Target: a band gap of 0.8 eV, within 0.1 eV. Candidates: 11 crystals that contain boron. Method: HSE06@PBE in GPAW, one calculation per candidate. Before these calculations, the crystal structures were relaxed with LDA. The mean atomic mass of each candidate is already known and is listed below.

<table>
<tr><th>candidate</th><th>mean atomic mass (u)</th></tr>
<tr><td>InBSbP (P3m1)</td><td>69.59</td></tr>
<tr><td>BP (wurtzite)</td><td>20.89</td></tr>
<tr><td>B3SbAs2 (Imm2)</td><td>50.67</td></tr>
<tr><td>B2PN (Cm)</td><td>16.65</td></tr>
<tr><td>GaInB2Sb2P2 (P3m1)</td><td>63.95</td></tr>
<tr><td>B4Sb3P (P-43m)</td><td>54.94</td></tr>
<tr><td>Al3BN4 (P3m1)</td><td>18.47</td></tr>
<tr><td>B2SbP (P-4m2)</td><td>43.59</td></tr>
<tr><td>AlBN2 (P-4m2)</td><td>16.45</td></tr>
<tr><td>B6Sb5P (P3m1)</td><td>58.72</td></tr>
<tr><td>BAs (zinc blende)</td><td>42.87</td></tr>
</table>

For crystals that contain boron, earlier data suggest the mean atomic mass and the band gap mostly move in opposite directions: a higher mean atomic mass usually means a smaller band gap. This steers the search. For the first candidate, B3SbAs2, the calculated band gap is 1.4 eV. That is too high, so a crystal with a higher mean atomic mass is next: B6Sb5P, whose mean atomic mass is 58.72 u. It gives 1.1 eV. Using a linear estimate, a mean atomic mass of about 66.77 u should hit the target. The best match left is GaInB2Sb2P2, with 63.95 u, and its result is 0.9 eV. This crystal meets the target, so the search is done.